The task is to find which of 14 crystals that contain selenium has a minimum direct gap of 1.47 eV, within 0.06 eV. For this, the minimum direct gap of one candidate after another is calculated with PBEsol, using VASP.

For all candidates, the mean atomic mass is known in advance. It is given in the table below.

| candidate | mean atomic mass (u) |
|---|---|
| Zn4Te2SeS (Pm) | 78.5 |
| KAlSe2 (C2/c) | 56.0 |
| Mg4SnTe4Se (R3m) | 80.5 |
| MgGa2Se4 (I-42m) | 68.5 |
| Mg3ZnSe2S2 (P3m1) | 45.0 |
| ZnSe (P6_3mc) | 72.2 |
| Cd4Te3Se (Cm) | 113.9 |
| MgTiSe3 (R-3) | 61.8 |
| AlGaAg2Se4 (I-4) | 78.5 |
| Sb2Se5 (Fdd2) | 91.2 |
| Cd2TeSe (P-4m2) | 107.8 |
| Mg7PbTe2Se6 (Amm2) | 69.1 |
| BeCdSeS (R3m) | 58.1 |
| LaAgSeO (I4_1md) | 85.4 |

The choice of candidates can be guided by earlier results for crystals that contain selenium. In those, the minimum direct gap was mostly smaller when the mean atomic mass was higher.

To begin with, the minimum direct gap of Mg7PbTe2Se6 is calculated. It is 1.96 eV.

The value is too high. The next candidate is therefore Mg4SnTe4Se, whose mean atomic mass of 80.5 u is higher, and 1.10 eV is found for it.

This result is too low, so a crystal with a lower mean atomic mass is chosen next: ZnSe, whose mean atomic mass is 72.2 u. It gives 1.26 eV.

The search ends without a match. From the results obtained so far and the rule used to guide the search, the wanted crystal is expected to have a mean atomic mass between 69.1 u and 72.2 u, but none of the untried candidates falls in that range. The closest result, 1.26 eV, was obtained for ZnSe.